This search looks for the thickness of a film with (001) faces giving TiO2 (I4_1/amd) a mean nearest-neighbour distance of 1.9431 Å, with a tolerance of 0.0005 Å. Each run is a MACE-MPA-0+D3(BJ) calculation in MACE 0.3.16. The set-up allows 4.8, 7.2, 9.6 and 11.9 Å only, so any answer has to come from one of these.

Starting at 4.8 Å, the result is 1.9285 Å. Value too low on the first run, at the limit of the range. With only one side left to try, 9.6 Å is the obvious next step. It returns 1.9419 Å.

That step helped but fell short, and the next run goes on to 11.9 Å. Result: 1.9432 Å. That is near enough to 1.9431 Å. Search finished after three runs.